Search over pressure for a prescribed lattice parameter c of LuNbO4 (P-4m2)

At which pressure does the lattice parameter c of LuNbO4 (P-4m2) come to 5.2851 Å within 0.0070 Å? This was determined from a series of PET-OMat-S calculations performed with UPET 0.3.1. Runs are available at 0, 2.5, 5, 7.5 and 10 GPa and at no other settings.

The initial setting of 0 GPa results in 5.3299 Å. The current value is too high. As pressure usually shortens the lattice parameters, the appropriate next setting is 5 GPa, and this yields 5.2534 Å. A straight line through the last two runs reaches the target at about 2.9 GPa. The nearest available setting is 2.5 GPa, which gives 5.2897 Å. This lies within the tolerance, and the search ends here.

The runs discussed in this section are tabulated below in order of execution.

```
pressure (GPa)   c (Å)
0               5.3299
5               5.2534
2.5             5.2897
```